**Searching among crystals that contain lead for a chosen minimum direct gap**

Calculations with PBE, run in SIESTA 5.4.2, are used here to find which of 9 crystals that contain lead has a minimum direct gap of 1.320 eV, within a tolerance of 0.050 eV, testing one candidate at a time.

The starting point is the volume per atom of each candidate, which earlier calculations have already supplied:

| candidate | structure | volume per atom (Å³) |
|---|---|---|
| Hf2SnPbO6 | P4/mmm | 14.35 |
| SrSn2PbO6 | P4/mmm | 14.30 |
| CaZr2PbO6 | P4mm | 14.73 |
| ScTaPb2S6 | C2/m | 23.19 |
| Ti2SnPbO6 | Fm-3m | 12.39 |
| Li2SnPbI6 | P4/m | 44.84 |
| LaTaPb2O6 | C2/m | 15.98 |
| Pb2TeSe | P-4m2 | 45.67 |
| HgPb3SeS3 | Pm | 32.20 |

For crystals that contain lead, earlier results suggest a useful rule: where the volume per atom is larger, the minimum direct gap is mostly smaller. This helps decide which candidate to try. For LaTaPb2O6, tried first, the minimum direct gap is 1.946 eV. This is too high, so the next candidate should have a larger volume per atom: HgPb3SeS3, with 32.20 Å³. It gives 1.282 eV. That result lies within the tolerance, which makes this crystal the one being sought. The search ends after two runs.